## Screening crystals that contain gadolinium for a given volume per atom

The aim is to find, among 11 crystals that contain gadolinium, one whose volume per atom equals 14.891 Å³ within 0.300 Å³. Candidates are calculated one at a time with PBEsol, using VASP. The table below gives the known mean atomic mass for every candidate.

```
candidate              mean atomic mass (u)
GdPd3B (Pm-3m)                        97.46
Gd2AsO2 (I4/mmm)                      84.28
GdC (rock salt)                       84.63
GdNiBi (half-Heusler)                141.64
GdN (zinc blende)                     85.63
GdPtSn2 (P4/mmm)                     147.44
GdScIn (P6_3/mmc)                    105.68
GdY3Ni4Sb4 (P-43m)                    95.48
Gd2Bi4IClO8 (I4/mmm)                  90.05
GdZnSi (P-6m2)                        83.57
GdNbO4 (I4_1/amd)                     52.36
```

The choice of candidates follows a trend from earlier results for crystals that contain gadolinium: a higher mean atomic mass mostly comes with a larger volume per atom.

1. As the first candidate, Gd2AsO2 has a volume per atom of 18.220 Å³.
2. Since the result exceeds the target, the next candidate has a lower mean atomic mass. This is GdNbO4 (52.36 u), which gives 14.798 Å³.

It is the crystal that was looked for, and the search ends here.